Using PBEsol in Quantum ESPRESSO, we look for the share of Se replaced by S that brings the volume per atom of Li2Se (antifluorite) to 16.863 Å³, allowing a tolerance of 0.100 Å³. No settings other than 0, 25, 50, 75 and 100 % were considered in the runs.

We begin at 75 %, where the calculation yields 15.665 Å³. The value lies below the target. Since one run alone cannot show the direction, we try 100 % next and obtain 15.069 Å³. A straight line through the last two runs reaches the target at about 25 %. The nearest available setting is 25 %, which gives 16.892 Å³. This meets the target of 16.863 Å³ within the tolerance, which concludes the search after three runs.